**The band gap of SiO2 (P3_221) as a function of pressure: locating the target**

The question for SiO2 (P3_221) is at which pressure its band gap reaches 7.6 eV, within 0.1 eV. We are answering it with HSEsol calculations in VASP. All geometries come from an earlier relaxation with PBEsol. Only 0, 4, 8 and 16 GPa are open to us as settings for the runs.

At 8 GPa, the starting point, the result is 8.2 eV.
That is too high, and one run doesn't tell us which way to go, so we tried 16 GPa next. It gives 8.5 eV.
Wrong direction. Switching to the other side, at 4 GPa, we get 7.9 eV.
A straight line through the last two runs reaches the target at about −2.0 GPa. The nearest setting we can use is 0 GPa, which gives 7.6 eV.
That is within the tolerance, so the search ends here after four runs.